To find a crystal among 11 crystals of space group I4mm that contain carbon whose transverse speed of sound equals 3.99 km/s within 0.05 km/s, we calculated the transverse speed of sound candidate by candidate using SevenNet-l3i5 in SevenNet.

The mean atomic mass of each candidate is already known and is listed in the following table.

```json
[
  {"candidate": "TiTaNbC3", "mean atomic mass (u)": 60},
  {"candidate": "HfTi2CN2", "mean atomic mass (u)": 52},
  {"candidate": "HfTaNbC3", "mean atomic mass (u)": 81},
  {"candidate": "TaNbCrC3", "mean atomic mass (u)": 60},
  {"candidate": "Zr2NbCN2", "mean atomic mass (u)": 53},
  {"candidate": "TaNbVC3", "mean atomic mass (u)": 60},
  {"candidate": "Ti2VCN2", "mean atomic mass (u)": 31},
  {"candidate": "Nb2AlCN2", "mean atomic mass (u)": 42},
  {"candidate": "Ti2NbCN2", "mean atomic mass (u)": 38},
  {"candidate": "Nb2VCN2", "mean atomic mass (u)": 46},
  {"candidate": "TaNb2CN2", "mean atomic mass (u)": 68}
]
```

Earlier results for crystals of space group I4mm that contain carbon show that those with a higher mean atomic mass mostly have a lower transverse speed of sound, and this trend guided the choice among the candidates.

1. The search started with Nb2AlCN2, whose transverse speed of sound comes out as 4.12 km/s.
2. This is above the target, so we turned to a crystal with a higher mean atomic mass, namely Nb2VCN2 (46 u), which gives 3.99 km/s.

This crystal is therefore the one sought, and the search ended after two runs.